Matching a target transverse speed of sound within crystals of four elements

We are looking for a crystal among 14 crystals of four elements with a transverse speed of sound of 3.805 km/s, give or take 0.100 km/s. Each candidate is calculated in turn with SevenNet-l3i5 in SevenNet. Known mean atomic mass of the candidates:

```
candidate    structure  mean atomic mass (u)
CsLiTa2O6       P4/mmm                  59.8
Mg4ZrSiO8         C2/m                  24.6
TiTa2V2C5       I4/mmm                  57.2
Y2Sc3GaN6         P3m1                  38.9
ScRuBi2O6           R3                  66.0
Si2Ge3SnN8          Pm                  36.1
SrAl2Ge2O8         P-3                  31.9
Hf2SiGeO8         Immm                  48.8
SiGePb2O8          I-4                  53.6
Cd4Hg2TeSe5       P3m1                 114.4
MnCoCu3Pd3       P-4m2                  78.0
TiTaNbN3          I4mm                  60.6
YScIn2N4          P2/m                  52.4
Zr2HfCN2        I4/mmm                  66.8
```

In earlier results for crystals of four elements, the crystals with a lower transverse speed of sound were mostly the ones with a higher mean atomic mass, so we use the mean atomic mass to guide the search. The first candidate, TiTaNbN3, gives 2.868 km/s. Too low, so the next candidate should have a lower mean atomic mass. We take Si2Ge3SnN8 (36.1 u) and get 3.802 km/s. This is close enough to the target of 3.805 km/s, so the search ends with this crystal after two runs.